Which of 10 crystals that contain phosphorus has a density of 3.595 g/cm³, within 0.080 g/cm³? Runs with PBE+D4 in VASP test one candidate at a time. The candidates, with their known mean atomic mass:

| candidate | structure | mean atomic mass (u) |
|---|---|---|
| Al3InP4 | P-43m | 40.0 |
| AlIn3P4 | P-43m | 61.9 |
| In2AsP | P-4m2 | 83.9 |
| BP | zinc blende | 20.9 |
| In2AsP | P3m1 | 83.9 |
| Al2AsP | P3m1 | 40.0 |
| Ga2In2SbP3 | Amm2 | 73.0 |
| AlGa2P3 | P3m1 | 43.2 |
| Ga2AsP | P3m1 | 61.3 |
| AlBP2 | P-3m1 | 24.9 |

Among crystals that contain phosphorus, a higher mean atomic mass mostly goes with a higher density, according to earlier results. We use this to choose the next candidate.

Run 1 is for Ga2AsP. It gives 4.775 g/cm³.

This is too high. The next choice is Al3InP4, whose mean atomic mass is lower, at 40.0 u. It gives 3.100 g/cm³.

A linear estimate places the target near a mean atomic mass of 46.3 u. The next candidate is AlGa2P3 (43.2 u), the closest of those remaining, with a result of 3.568 g/cm³.

This crystal meets the target. The search is complete.